At which strain along [11-20] under uniaxial stress does the band gap of MgO (wurtzite) come to 3.35 eV, within 0.01 eV? This is answered by PBEsol calculations carried out in VASP. Results can be obtained at -0.8, 0, +0.8 and +1.6 % and at no intermediate or additional settings.

The first run, at -0.8 %, gives 3.41 eV.

With the end of the range already tried and found too high, the remaining settings all lay on one side. Of these, 0 % was chosen next. It gave 3.37 eV.

Not far enough yet. The next run is made further on, at +0.8 %, and gives 3.32 eV.

No setting meets the target. The target of 3.35 eV lies between the results for the neighbouring settings 0 % and +0.8 %, but neither result is within the tolerance. The closest is 0 %, with 3.37 eV. A straight-line interpolation between the two reaches the target at about +0.32 %.